# Work function of Zr2CN (R-3m) as a function of thickness of a film with (11-20) faces

The aim is to find the thickness of a film with (11-20) faces for which Zr2CN (R-3m) has a work function of 2.778 eV, with a tolerance of 0.010 eV. Each run is a calculation with PW91 in SIESTA 5.4.2. Calculations are available only at the following settings: 4.9, 6.5, 8.2 and 9.8 Å.

A first calculation at 9.8 Å yields 2.689 eV. The first run was made at an extreme setting, and the result was below the target. Only one side of the range is left to try. With 8.2 Å the value is 2.695 eV. We are closer but not yet there, so the next run goes further, to 6.5 Å, and gives 2.780 eV. Since this is within the tolerance, the search is complete.